Finding a given effective electron mass among crystals of three elements

The target is an effective electron mass of 0.596 mₑ, within 0.020 mₑ, among 15 crystals of three elements. Each candidate's effective electron mass is calculated in turn with PBEsol in ABINIT 10.8.3.

Earlier calculations already give the band gap of every candidate. They are listed below.

```
candidate         structure  band gap (eV)
LuAgS2                 R-3m          1.838
Cd5Te4Se                I-4          0.575
AlGa2As3             P6_3mc          0.701
Be4TeSe3              P-43m          1.850
LiScO2             P4_12_12          4.310
Ga5As4P                 R3m          0.608
Al2CS                  P3m1          1.536
SrHfO3     cubic perovskite          3.756
GaPO4                   I-4          4.816
Al5Sb3As2             I-4m2          0.716
ZrSiC2               P6_3mc          0.788
LiNbS3                 C2/m          0.389
Y2GaN3                   Cm          1.678
YAl3N4                P-43m          2.379
MgTiO3                  R32          2.830
```

The choice of candidates rests on earlier results for crystals of three elements: those with a larger band gap mostly have a larger effective electron mass.

Al5Sb3As2 comes first. The calculation gives 0.129 mₑ. Too low. I moved to a larger band gap with Be4TeSe3 (1.850 eV), which gives 0.309 mₑ. A linear estimate through the last two results puts the band gap at about 3.658 eV. The nearest remaining crystal, SrHfO3 at 3.756 eV, gives 0.465 mₑ. The value is too low, so a larger band gap is needed. LiScO2, at 4.310 eV, gives 0.610 mₑ. So this crystal is the one that was wanted, and no further candidates need to be checked.